C-axis lattice thermal conductivity at 300 K across crystals of three elements: search for a target value

Among 13 crystals of three elements, I searched for one whose c-axis lattice thermal conductivity at 300 K is 5.82 W/(m K) to within 1.00 W/(m K). Each candidate was calculated separately with PET-OMAD-S in UPET 0.3.1.

The table below gives the Debye temperature of each candidate, taken from earlier calculations.

\begin{tabular}{lr}
\hline
candidate & elastic Debye temperature (K) \\
\hline
CsBiTe2 (R-3m) & 133 \\
In2BP3 (I-4m2) & 349 \\
HgCdTe2 (P3m1) & 135 \\
Ca2ZnN2 (I4/mmm) & 452 \\
ScInN2 (P-4m2) & 391 \\
Ga2InP3 (I-4m2) & 342 \\
In5Sb4As (R3m) & 197 \\
BaWO4 (I4\_1/a) & 255 \\
Al2GaP3 (P3m1) & 465 \\
MgHg2S3 (I-4m2) & 187 \\
RbLuSe2 (R-3m) & 219 \\
Mg2CdS3 (I-4m2) & 278 \\
LuPO4 (I4\_1/amd) & 478 \\
\hline
\end{tabular}

Earlier results for crystals of three elements link the two properties: a higher Debye temperature mostly means a higher c-axis lattice thermal conductivity at 300 K. I pick the candidate accordingly. Starting candidate: LuPO4, result 7.57 W/(m K). The result is above the target. Next came Al2GaP3, with a lower Debye temperature of 465 K, which gave 32.96 W/(m K). For Al2GaP3 the value moved the wrong way, so the Debye temperature is only a rough guide. The search continued. To bring the value down, I picked RbLuSe2, with a lower Debye temperature (219 K), and got 2.30 W/(m K). Linear estimate: Debye temperature of about 247 K. Nearest remaining candidate: BaWO4, 255 K. Result: 1.78 W/(m K). Against the rule of thumb, BaWO4 moved away from the target. Since the Debye temperature does not decide everything, I carried on. To bring the value up, I picked Mg2CdS3, with a higher Debye temperature (278 K), and got 5.93 W/(m K). This crystal is the one I was looking for.